This search targets a maximum zone-centre phonon frequency without LO shift of 128.15 cm⁻¹, within 20.00 cm⁻¹, among 13 crystals of four elements. Each candidate is calculated separately with PET-OMAD-S in UPET 0.3.1. Below, each candidate is given with its mean nearest-neighbour distance from prior calculations.

| candidate | structure | mean nearest-neighbour distance (Å) |
|---|---|---|
| AlInAs2N4 | P3m1 | 2.00 |
| AlIn3Sb3N | Pmm2 | 2.54 |
| K2TaPO6 | Fm-3m | 1.95 |
| ScAl2B5P8 | Cm | 2.07 |
| Al3Ga2BSb6 | P3m1 | 2.56 |
| GeSnTeSe | P4/mmm | 2.95 |
| Al4GaIn2As7 | Imm2 | 2.48 |
| WMoSi2Ge2 | Cm | 2.62 |
| YSc2AlN4 | R3m | 2.21 |
| GaCuTeSe | Cc | 2.44 |
| ScSbTe2S | Cm | 2.74 |
| Al2GaAs2N | P3m1 | 2.17 |
| Zr3HfWC5 | R3m | 2.28 |

Prior data on crystals of four elements link a larger mean nearest-neighbour distance with a lower maximum zone-centre phonon frequency without LO shift in most cases. This relation directs the search. First, ScSbTe2S is calculated, yielding 273.99 cm⁻¹. Since the value lies above the target, we choose GeSnTeSe, a crystal with a larger mean nearest-neighbour distance (2.95 Å). It returns 116.18 cm⁻¹. After two runs, this crystal is identified as the one sought.